The band gap of ZnCdTe2 (P3m1) should come to 0.569 eV, within 0.007 eV. The question is which strain along [11-20] under uniaxial stress achieves this, and PBE calculations in Quantum ESPRESSO 7.5 settle it. Runs were possible at a fixed set of values, namely -3, -2, -1 and 0 %.

A first run at -2 % returns 0.555 eV.

The value is too low. One run cannot tell us the direction, so we try 0 % next. The result is 0.615 eV.

The target lies between the results at -2 % and 0 %. So the next run is at -1 %, between the two. It gives 0.588 eV.

The search stops here with no setting that fits. Neighbouring settings -2 % and -1 % give results on either side of 0.569 eV. Neither is within the tolerance. Setting -2 % comes closest, with 0.555 eV. Linear interpolation puts the target at around -1.6 %.

The table that follows sums up the runs, from first to last.

| strain (%) | band gap (eV) |
|---|---|
| -2 | 0.555 |
| 0 | 0.615 |
| -1 | 0.588 |